Here I looked for the strain along [100] under uniaxial stress that gives Ga2SnTe (I-42d) a density of 5.378 g/cm³, allowing a deviation of 0.004 g/cm³. All runs used r2SCAN in VASP. Since the calculations can only be done at -1.5, 0, +1.5 and +3 %, the question really comes down to which of these settings gets closest.

The first run, at 0 %, gives 5.349 g/cm³.

The current result is too low, and stretching a crystal usually lowers its density. Putting those two together, the next setting to try was -1.5 %. It gave 5.377 g/cm³. This result is within the tolerance, which ends the search.